Calculations with HSE06@PBE in GPAW were used to find the pressure at which AlCdS2Cl (P2/m) has a minimum direct gap of 2.73 eV, within 0.01 eV. The crystal structures had been relaxed beforehand with a different method, r2SCAN. Runs can be performed at 0, 1.5, 3 and 4.5 GPa, and at no other setting.

The starting point was 0 GPa, which gave 2.46 eV. At the end of the range, the first run fell short of the target. This leaves only settings on one side as candidates. We therefore turn to 1.5 GPa. It gives 2.56 eV. Drawing a straight line through the last two results gives about 4.0 GPa for the target. The closest setting available, 4.5 GPa, gave 2.73 eV. This run, at 4.5 GPa, gave 2.73 eV and met the target. In total, the search took three runs.